### Target effective electron mass among crystals of space group P3m1

This page records a search among 13 crystals of space group P3m1 for an effective electron mass of 0.33 mₑ, with a tolerance of 0.03 mₑ. Each candidate is calculated in turn with r2SCAN in VASP 6.6.1.

Earlier calculations provide the band gap for every candidate, shown here.

\begin{tabular}{lr}
\hline
candidate & band gap (eV) \\
\hline
SrHfS3 & 1.513 \\
MgCd2Hg3S6 & 0.586 \\
Ba3SrTaNbO9 & 3.631 \\
YAlP2 & 1.660 \\
CaHfS3 & 1.368 \\
KYMgH6 & 2.344 \\
Ga5InAs6 & 0.447 \\
Si5GeC6 & 2.110 \\
MgBeHg2Te4 & 0.573 \\
AlAgS2 & 2.317 \\
In3BN4 & 0.404 \\
Al6SbAs5 & 0.832 \\
BaHfS3 & 1.684 \\
\hline
\end{tabular}

Previous results for crystals of space group P3m1 point to a trend: a larger band gap mostly comes with a larger effective electron mass. The search follows this trend. We start with CaHfS3, which gives 0.95 mₑ. This is above the target, so we move to a crystal with a smaller band gap, namely In3BN4 (0.404 eV), which gives 0.07 mₑ. The linear estimate from the last two results is a band gap of about 0.689 eV. The closest remaining candidate is MgCd2Hg3S6, at 0.586 eV, which gives 0.09 mₑ. The value falls short of the target, which points to a larger band gap. The next candidate is Al6SbAs5, with 0.832 eV, giving 0.32 mₑ. That matches the target of 0.33 mₑ, and the search stops after four runs.